Which thickness of a film with (110) faces gives GaP (zinc blende) the wanted electron affinity

This search sought the thickness of a film with (110) faces giving GaP (zinc blende) an electron affinity of 4.04 eV, within 0.02 eV. All runs used PBE+D3(BJ) with GPAW 26.7.0. The calculations used structures relaxed beforehand with PBEsol. Runs were possible only at 3.9, 7.7, 11.6 and 15.4 Å.

Run 1 was made at 11.6 Å and gave 4.10 eV.

Too high, but one point did not fix the direction. A second run at 7.7 Å gave 4.05 eV. This was within the tolerance, and the search for 4.04 eV ended after two runs.